## Crystals of space group Pmmn: looking for a chosen formation energy

Here the task is to find, among 13 crystals of space group Pmmn, a crystal whose formation energy is -2.35 eV/atom, with a tolerance of 0.06 eV/atom. Each candidate is calculated separately with PBE+D3(BJ), running VASP.

I start from the mean nearest-neighbour distance of the candidates, which is known from earlier calculations:

\begin{tabular}{lr}
\hline
candidate & mean nearest-neighbour distance (Å) \\
\hline
VMoS4 & 2.35 \\
VClO & 2.08 \\
VBrO & 2.13 \\
TaMoSe4 & 2.55 \\
TaWSe4 & 2.55 \\
AlHO2 & 1.43 \\
ZrMoS4 & 2.44 \\
NbWSe4 & 2.55 \\
ZrBrN & 2.35 \\
TiBrO & 2.20 \\
TaMoS4 & 2.42 \\
V2O5 & 1.70 \\
TiPBr & 2.48 \\
\hline
\end{tabular}

Earlier results for crystals of space group Pmmn show that those with a larger mean nearest-neighbour distance mostly have a higher formation energy. I use this to guide my choice.

The first candidate is TaWSe4. It gives -0.67 eV/atom. Since the value lies above the target, I choose a crystal with a smaller mean nearest-neighbour distance. This is V2O5 (1.70 Å), which gives -2.25 eV/atom. That is too high, so I turn to a crystal with a smaller mean nearest-neighbour distance: AlHO2, at 1.43 Å. It gives -2.32 eV/atom. This is near enough to -2.35 eV/atom, and I take this crystal as the one sought.